## Which thickness of a film with (10-10) faces gives Mg5Ge (R32) the density of states near the Fermi level we want?

Using PBEsol in GPAW 26.7.0, I look for the thickness of a film with (10-10) faces at which the density of states near the Fermi level of Mg5Ge (R32) equals 0.411 states/eV per atom, within 0.007 states/eV per atom. The crystal structures come from an earlier relaxation with PBE. Runs are available at 4.7, 6.3, 7.8 and 9.4 Å and at no other setting.

I begin with 6.3 Å, which yields 0.446 states/eV per atom.

The value is above the target. With a single run I cannot tell the direction, so I try 4.7 Å next and get 0.542 states/eV per atom.

Wrong direction. I therefore try 9.4 Å on the opposite side, which gives 0.398 states/eV per atom.

6.3 Å and 9.4 Å enclose the target, so 7.8 Å comes next. It gives 0.415 states/eV per atom.

Close enough: the search finishes here, after four runs in total.

All runs from this section appear in the table below, in the same order as I made them.

| thickness (Å) | DOS within 0.2 eV of the Fermi level (states/eV per atom) |
|---|---|
| 6.3 | 0.446 |
| 4.7 | 0.542 |
| 9.4 | 0.398 |
| 7.8 | 0.415 |